The aim is to find the strain along [100] under uniaxial stress at which the volume per atom of Sn2OF2 (P4_2/nmc) equals 17.281 Å³ to within 0.020 Å³. Calculations were performed with r2SCAN in VASP 6.6.1. The computed settings are restricted to 0, +1, +2 and +3 %.

The initial calculation at 0 % yields 17.206 Å³.

It is known that stretching a crystal usually gives it more volume. As the value so far is too low, the next run used +2 % and yielded 17.384 Å³.

A straight line through the last two runs reaches the target at about +0.8 %. The nearest available setting is +1 %, which gives 17.292 Å³.

This meets the target: +1 %, with 17.292 Å³, after three runs.